### Looking for a target transverse speed of sound among crystals of three elements

So we have 9 crystals of three elements to pick from. Target transverse speed of sound: 1.71 km/s, tolerance 0.09 km/s. Calculations are PET-OMAD-S in UPET 0.3.1, one crystal at a time.

Each candidate has a known mean nearest-neighbour distance from earlier calculations. They are listed below.

```
candidate  structure  mean nearest-neighbour distance (Å)
AlCu2Ag2        I4mm                                 2.57
Ba2PI           R-3m                                 3.29
MgZn2Se3       I-4m2                                 2.47
MoPbO4        I4_1/a                                 1.92
K4HgP2          R-3m                                 2.89
ScInN2      I4_1/amd                                 2.23
HfTi3Si8        Amm2                                 2.50
Cd2SnS3        P-3m1                                 2.74
Ga7As3N4         R3m                                 2.06
```

We look at earlier results for crystals of three elements. Those with a larger mean nearest-neighbour distance mostly show a lower transverse speed of sound. So we choose with that in mind.

The first run is Cd2SnS3, and it gives 2.22 km/s. Above target. Next is K4HgP2, whose mean nearest-neighbour distance is larger, at 2.89 Å. We get 1.67 km/s. Good. This is the crystal we wanted.